## Search among films that contain sulfur for a given ionisation energy

Target: an ionisation energy of 5.91 eV, within 0.08 eV, among 13 films that contain sulfur. Each candidate is calculated in turn with LDA in VASP. The calculations use structures relaxed with HSE06.

The table lists the band gap of the candidates, taken from earlier calculations.

\begin{tabular}{lrrr}
\hline
candidate & crystal structure & film & band gap (eV) \\
\hline
Ag3AsS4(100) & Pmn2\_1 & 11.6 Å & 1.075 \\
AlCu2BS4(100) & I-4 & 10.1 Å & 0.892 \\
Mg2AlAgS4(100) & I-42m & 14.2 Å & 1.345 \\
Bi2SO2(001) & Pnnm & 9.5 Å & 0.437 \\
SrS3(010) & Aea2 & 12.1 Å & 1.131 \\
In2S3(11-20) & R-3c & 6.6 Å & 0.807 \\
Sr2ZnCu2S2O2(100) & I4/mmm & 6.0 Å & 0.243 \\
CaCu2S2(11-20) & P-3m1 & 3.8 Å & 1.269 \\
RhSbS(001) & P2\_13 & 12.0 Å & 0.239 \\
Mg2CdSeS2(010) & Cmc2\_1 & 7.1 Å & 2.376 \\
CdZnS2(110) & I-42d & 7.9 Å & 1.833 \\
Cu2SiS3(100) & Cmc2\_1 & 10.8 Å & 1.684 \\
Ag2SnSeS2(100) & Cmc2\_1 & 18.3 Å & 0.532 \\
\hline
\end{tabular}

Earlier results for films that contain sulfur show that those with a larger band gap mostly have a higher ionisation energy, which guides the choice. We start with Mg2AlAgS4(100), which gives 6.42 eV. Since the value exceeds the target, AlCu2BS4(100) follows, with a smaller band gap (0.892 eV) and a result of 5.76 eV. A linear estimate from the last two results gives a band gap of about 0.995 eV. The closest remaining candidate, Ag3AsS4(100) at 1.075 eV, yields 5.94 eV. This is within tolerance of the target, 5.91 eV, so this crystal is the one sought. The search took three runs.